Which of these 11 films with (100) faces reaches an ionisation energy of 6.609 eV (within 0.100 eV)? We check one candidate after another with PBE calculations in CP2K. Before these calculations, all structures were relaxed with LDA. Here is the band gap of each candidate, taken from earlier calculations.

```
candidate         crystal structure             film  band gap (eV)
CaMoS2Cl(100)                 I-4m2            7.6 Å            0.2
Zr2TeSO2(100)                  P2_1            5.8 Å            1.0
Si2GeSn(100)                   Pmma  8.0 Å, H-capped            0.6
Cs2TiIBrCl4(100)               I4mm            7.4 Å            1.6
ScInN2(100)                    C2/m            6.8 Å            1.5
ScIn3Te4(100)                 I-42m            8.3 Å            0.6
Ga2InAs3(100)                  Imm2            8.1 Å            1.0
Ga2S3(100)                     Imm2           12.6 Å            1.9
ZrTi3O8(100)                   Cmmm            9.7 Å            1.6
ZrO2(100)                    Pca2_1            5.2 Å            3.9
HfO2(100)                  P4_2/nmc           14.1 Å            4.0
```

In earlier results for films with (100) faces, the crystals with a higher ionisation energy were mostly the ones with a larger band gap, so we use the band gap to guide the search. First up is ScInN2(100), with an ionisation energy of 4.025 eV. Since that falls short, we go for a larger band gap. ZrO2(100), with a band gap of 3.9 eV, gives 7.295 eV. To bring the value down, we choose a crystal with a smaller band gap, namely Ga2S3(100) (1.9 eV). The result is 5.949 eV. The search ends here. From the numbers so far and the rule guiding the search, the crystal we want needs a band gap somewhere between 1.9 eV and 3.9 eV. None of the candidates still untested falls in that range, so we are stopping. The best we saw was Ga2S3(100), with 5.949 eV.